We looked for the biaxial strain in the (111) plane that brings the mean nearest-neighbour distance of GaSb (zinc blende) to 2.6380 Å (tolerance 0.0009 Å), calculating with LDA in SIESTA. Only -1.2, 0, +1.2 and +2.4 % can be used as settings for the runs.

Starting at 0 %, we obtain 2.6345 Å. The value so far is too low. Since stretching a crystal usually moves its atoms apart, the next run uses +1.2 %, which gives 2.6382 Å. This is close enough to 2.6380 Å, and the search ends after two runs.